Which of these 13 films with (11-20) faces has an ionisation energy of 7.190 eV, within 0.080 eV? To find out, we calculate the ionisation energy candidate by candidate, with HSE06@PBE in GPAW. All structures had first been relaxed with PBE, and the calculations were then done on those structures.

The following table gives the band gap for each candidate, as obtained in earlier calculations.

```
candidate          crystal structure    film  band gap (eV)
Mg2ZnTe2S(11-20)                P3m1   8.7 Å          2.713
Ga2S3(11-20)                    R-3c  12.4 Å          2.113
Y2SO2(11-20)                   P-3m1   7.6 Å          3.725
AlInAs2(11-20)                   R3m   6.3 Å          1.021
KNaCl2(11-20)                   R-3m   8.5 Å          5.649
AgSbTeSe(11-20)                 P3m1   6.4 Å          0.750
CdPbTeS(11-20)                   R3m   8.5 Å          2.409
MgGeN2(11-20)                   P3m1   4.9 Å          1.852
GeSn2Te2Se(11-20)               P3m1   8.7 Å          1.066
CdHgS2(11-20)                   P3m1   4.2 Å          2.734
ZnSiN2(11-20)                   P3m1   9.2 Å          2.418
LiHF2(11-20)                    R-3m   9.1 Å          9.601
Zn2TeS(11-20)                    R3m   4.1 Å          3.524
```

Among films with (11-20) faces, a larger band gap has mostly gone together with a higher ionisation energy in earlier results. This helps us decide which candidate to try next.

For AlInAs2(11-20), the first crystal we calculate, the ionisation energy is 5.500 eV. The result is below the target. We therefore choose a candidate with a larger band gap, namely Y2SO2(11-20) at 3.725 eV, and obtain 5.334 eV. With Y2SO2(11-20), the value moved away from the target rather than towards it. The band gap alone does not settle the question, so the search continues. We are below the target, and a crystal with a larger band gap comes next: KNaCl2(11-20), at 5.649 eV. Its result is 7.113 eV. Since this falls within the tolerance, this crystal is the answer, found after three runs.